The goal is a volume per atom of 19.111 Å³ for IrSn (NiAs type), with a tolerance of 0.040 Å³, and the setting we vary is the biaxial strain in the (0001) plane. Each run is a PBEsol calculation in VASP 6.6.1. We can only run the calculation at a fixed set of settings, namely -1.6, -0.8, 0, +0.8 and +1.6 %.

At −1.6 %, the first calculation comes out at 18.861 Å³.

The current value is too low. It is known that stretching a crystal usually gives it more volume. Following that, the next setting is −0.8 %, with a result of 19.034 Å³.

We're closer but still short of the target, so we go on to 0 %. That gives 19.210 Å³.

Neither −0.8 % nor 0 % gives a result within the tolerance of the goal, even though 19.111 Å³ lies between them and they are neighbours. The closer one is −0.8 %, which gives 19.034 Å³. Interpolating linearly between the two results, we would expect to reach the target at about −0.45 %.